Maximum atomic spin moment target across crystals that contain gadolinium

This search looks for a crystal among 14 crystals that contain gadolinium whose maximum atomic spin moment comes to 6.83 μB, to within 0.01 μB. Each is calculated in turn with PBE+U in VASP. Volume per atom of the candidates, from earlier calculations:

| candidate | structure | volume per atom (Å³) |
|---|---|---|
| GdMg4Zn8 | C2/m | 18.2 |
| Gd3Ni4Si4 | Immm | 16.4 |
| GdFe6Sn6 | P6/mmm | 17.7 |
| LiGd4Mg3Cd4 | Amm2 | 25.0 |
| GdAu4Ge2 | P4_2/mmc | 19.9 |
| Gd5Ge2Sb2 | Cmce | 27.2 |
| EuGd2S4 | I-42d | 22.3 |
| GdPd3As2 | C2/m | 18.3 |
| Gd2Ni2RuB6 | Cmmm | 11.1 |
| Gd2Co3Ge5 | Ibam | 16.7 |
| Gd3Al10Ga2 | Imm2 | 20.3 |
| Gd8Ga3Co | P6_3mc | 26.4 |
| Ca2GdBiO6 | Fm-3m | 15.9 |
| GdBS3 | Pna2_1 | 19.8 |

The choice follows a trend seen before in crystals that contain gadolinium. A larger volume per atom there mostly means a larger maximum atomic spin moment.

1. First candidate: Gd3Al10Ga2. Maximum atomic spin moment: 6.95 μB.
2. Result too high. Next candidate Ca2GdBiO6, volume per atom 15.9 Å³, smaller than before. Result 6.83 μB.

This crystal is the one the search was looking for.